## Searching single layers for a target effective electron mass

The task is to find, among 8 single layers, the one with an effective electron mass of 0.47 mₑ within 0.01 mₑ. Calculations with rSCAN in GPAW treat the candidates one by one. Each candidate already has a calculated minimum direct gap from earlier work, listed here:

<table>
<tr><th>candidate</th><th>minimum direct gap (eV)</th></tr>
<tr><td>CdI2</td><td>3.099</td></tr>
<tr><td>CaI2</td><td>4.872</td></tr>
<tr><td>CdCl2</td><td>4.637</td></tr>
<tr><td>PbI2</td><td>3.213</td></tr>
<tr><td>CdSnSe2</td><td>2.042</td></tr>
<tr><td>CdBr2</td><td>3.917</td></tr>
<tr><td>CdF2</td><td>4.563</td></tr>
<tr><td>CdSnTe2</td><td>1.518</td></tr>
</table>

The search relies on a trend from earlier results for single layers: where the minimum direct gap is larger, the effective electron mass is mostly larger as well. The first candidate is CdSnSe2. Its effective electron mass is 0.32 mₑ. The value is too low, so CdI2, with a larger minimum direct gap of 3.099 eV, comes next and gives 0.47 mₑ. This crystal is the one the search looks for, so the search stops here.